Among 10 crystals with the antifluorite structure, we look for one with a minimum optical phonon frequency of 223 cm⁻¹, within 4 cm⁻¹, calculating the minimum optical phonon frequency with PBE in CP2K for one candidate at a time. The table below gives the mean atomic mass of each candidate, which is known beforehand.

\begin{tabular}{lr}
\hline
candidate & mean atomic mass (u) \\
\hline
Al2Au & 83.6 \\
Zn2Pt & 108.6 \\
Co2Si & 48.7 \\
Ni2Si & 48.5 \\
Al2Pt & 83.0 \\
Ga2Pt & 111.5 \\
Co2P & 49.6 \\
Pd2Si & 80.3 \\
Hg2Pt & 198.8 \\
Al2Pd & 53.5 \\
\hline
\end{tabular}

Earlier work on crystals with the antifluorite structure shows that their mean atomic mass and minimum optical phonon frequency mostly move in opposite directions: a higher mean atomic mass tends to mean a lower minimum optical phonon frequency. This informs our choice.

We begin with Hg2Pt, whose minimum optical phonon frequency comes out at 83 cm⁻¹.

The value lies below the target, so we move to Al2Au, whose lower mean atomic mass of 83.6 u should help. It gives 223 cm⁻¹.

This meets the target of 223 cm⁻¹ within the tolerance, so the search ends with this crystal.